Hf4WSi5 (R-3m): which pressure gives a density of 10.208 g/cm³, to within 0.030 g/cm³? Calculations with PBEsol in the unnamed code should answer this. We are restricted to 0, 3, 6 and 9 GPa. Any other setting cannot be run.

Starting at 6 GPa gives 10.027 g/cm³. The result is too low, and pressure raises the density. Moved to 9 GPa accordingly, which gives 10.210 g/cm³. This is close enough to 10.208 g/cm³, so the search ends here, after two runs.